The question addressed here is what biaxial strain in the (001) plane gives AlGaIn2O6 (Cm) a mean nearest-neighbour distance of 1.946 Å, to within 0.001 Å. Each step is a calculation with PBEsol, carried out in VASP 6.6.1. The available settings are limited to 0, +1.5, +3 and +4.5 %.

At 0 %, the starting point, the result is 1.936 Å. It is known that stretching a crystal usually moves its atoms apart. As the value at this point was too low, +3 % was chosen next and returned 1.953 Å. On a straight-line estimate the target falls at about +1.8 %, so the next run is at the nearest setting, +1.5 %. It gives 1.945 Å. The value is accepted, being within the tolerance, and the search ends.

The table below lists every run described above, in the order in which they were carried out.

```
strain (%),mean nearest-neighbour distance (Å)
0,1.936
3,1.953
1.5,1.945
```